Finding the thickness of a film with (11-20) faces at which ZnBeO2 (P3m1) reaches a target band gap

The question here is at which thickness of a film with (11-20) faces the band gap of ZnBeO2 (P3m1) reaches 2.59 eV, within 0.01 eV. Calculations with optB86b-vdW in VASP are used to answer it. All calculations start from structures relaxed earlier with PBE. Only the settings 4.5, 5.9, 7.4 and 8.9 Å were available for the runs.

A first run is made at 7.4 Å and gives 2.43 eV.

One run does not reveal in which direction a higher value lies, so a second run is made at 4.5 Å. The result is 2.59 eV.

Here the tolerance is met, and the search stops after two runs in total.